Screening crystals of space group Pm-3m for a target refractive index

The goal is a refractive index of 1.99, with a tolerance of 0.03. We go through 13 crystals of space group Pm-3m one at a time and calculate the refractive index with PBEsol in VASP 6.6.1. Earlier calculations provide the following values of the minimum direct gap for the candidates.

```
candidate  minimum direct gap (eV)
Na4Br3Cl                      4.26
Na3ClO                        2.07
Sr4Te3S                       1.67
Ca3AsF3                       2.19
Mg3AsH3                       2.16
Mg3H3N                        3.50
Mg3ZnO4                       3.36
Ca3AsCl3                      1.66
CsRb3H4                       2.24
Li4Br3Cl                      5.25
Mg3CdO4                       3.01
Ba4Te3Se                      1.52
Mg3PCl3                       2.32
```

Earlier results for crystals of space group Pm-3m show that those with a larger minimum direct gap mostly have a lower refractive index. This guides the choice of the next candidate.

The search begins with Mg3ZnO4. Its refractive index comes out at 1.93.

This is too low, so the next candidate has a smaller minimum direct gap: Mg3CdO4, at 3.01 eV. It gives 1.99.

This crystal is the one the search looks for, so the search ends here.